We look for the shear strain between [11-20] and [1-100] that brings the band gap of Al2GaN3 (P3m1) to 3.51 eV. A deviation of 0.01 eV is allowed. The method is r2SCAN, in GPAW. We can run the calculation at 0, +1.5, +3 and +4.5 % only.

The first run is at 0 %. It gives 3.55 eV. Run one used an end setting and came out too high. That leaves settings on one side only. Next is +1.5 %, which gives 3.49 eV. No setting meets the target. The settings 0 % and +1.5 % are neighbours, and 3.51 eV lies between their results. Neither is close enough. The nearest is +1.5 %, which gives 3.49 eV. Linear interpolation puts the target at about +1.0 %.